At which biaxial strain in the (0001) plane does the mean nearest-neighbour distance of ZrTiN2 (R-3m) come to 2.1771 Å, within 0.0020 Å? The question is addressed by calculations with PBEsol, carried out in Quantum ESPRESSO. Calculations are available only at -1.6, -0.8, 0, +0.8 and +1.6 %, so the question can be answered only for these settings.

A first calculation is made at 0 % and gives 2.1691 Å. Given that stretching a crystal usually moves its atoms apart, and that the present value is too low, the setting +1.6 % follows. Its result is 2.1865 Å. A linear estimate based on the last two results gives about +0.74 %. At +0.8 %, the nearest available setting, the value is 2.1777 Å. This lies within the tolerance, and the search ends.